The goal is a maximum zone-centre phonon frequency without LO shift of 100 cm⁻¹, within 10 cm⁻¹, among 13 crystals of four elements. Each candidate is calculated in turn, using optB88-vdW in CP2K. Known values of the volume per atom, taken from earlier calculations, are given for all candidates in the table.

| candidate | structure | volume per atom (Å³) |
|---|---|---|
| CsRbICl | P4mm | 47.452 |
| PtGe3Se2S2 | Imm2 | 20.708 |
| Cs2AlAgCl6 | Fm-3m | 26.947 |
| AlGaSbP | Pmm2 | 25.303 |
| ZrHfSe3S | P3m1 | 24.795 |
| AlGa2As2P | I-4m2 | 22.870 |
| SnPbTeS | P4/mmm | 31.523 |
| TiAlIrRu | P4mm | 14.219 |
| AlInAsP | R3m | 25.036 |
| YSc2InN4 | I-4m2 | 12.780 |
| ZnCdAsCl | P3m1 | 27.257 |
| NbWSeS3 | P3m1 | 19.730 |
| AlCuAgPt | Pmmm | 15.017 |

Earlier results for crystals of four elements show that those with a larger volume per atom mostly have a lower maximum zone-centre phonon frequency without LO shift. This guides the choice of candidates.

For AlCuAgPt, the first candidate, the result is 224 cm⁻¹. Above target, so we choose a larger volume per atom. ZrHfSe3S (24.795 Å³) gives 310 cm⁻¹. This run on ZrHfSe3S went the wrong way, showing that volume per atom is not the only factor. We continue the search. With the result too high, we turn to CsRbICl, which has a larger volume per atom (47.452 Å³). Result: 98 cm⁻¹. With this result, the crystal that was looked for is found after three runs.